**Looking through crystals that contain gallium for a target band gap**

We look for a crystal among 12 crystals that contain gallium whose band gap is 0.828 eV, within 0.100 eV. The band gap is calculated with HSE06, using PySCF 2.15.1, for one candidate after the other. Before these calculations, the structures had been relaxed with another method, PBEsol. The following table shows the known mean atomic mass of each candidate.

```json
[
  {"candidate": "Al2GaN3 (P-3m1)", "mean atomic mass (u)": 27.6},
  {"candidate": "AlGa2InSb4 (P3m1)", "mean atomic mass (u)": 96.0},
  {"candidate": "AlGaInAs3 (P3m1)", "mean atomic mass (u)": 72.7},
  {"candidate": "Al3GaSb2As2 (Pm)", "mean atomic mass (u)": 68.0},
  {"candidate": "GaAlP2 (P3m1)", "mean atomic mass (u)": 39.7},
  {"candidate": "GaAlAs2 (Pmc2_1)", "mean atomic mass (u)": 61.6},
  {"candidate": "Ga4AsP3 (Amm2)", "mean atomic mass (u)": 55.8},
  {"candidate": "GaInSb2 (P-4m2)", "mean atomic mass (u)": 107.0},
  {"candidate": "Ga3AsP2 (P3m1)", "mean atomic mass (u)": 57.7},
  {"candidate": "Ga3AlAs4 (Amm2)", "mean atomic mass (u)": 67.0},
  {"candidate": "AlGaSbAs (P3m1)", "mean atomic mass (u)": 73.3},
  {"candidate": "ScGaInN3 (P3m1)", "mean atomic mass (u)": 45.3}
]
```

Among crystals that contain gallium, earlier results suggest that the band gap is mostly smaller when the mean atomic mass is higher. The search makes use of this trend.

1. The first candidate is Al2GaN3, with a band gap of 4.064 eV.
2. The value lies above the target. We therefore choose a crystal with a higher mean atomic mass, namely AlGa2InSb4 (96.0 u), which gives 0.186 eV.
3. Too low. The next choice is AlGaSbAs, with a lower mean atomic mass of 73.3 u, and it yields 0.845 eV.

With a result this close to 0.828 eV, this crystal is the answer, found after three runs.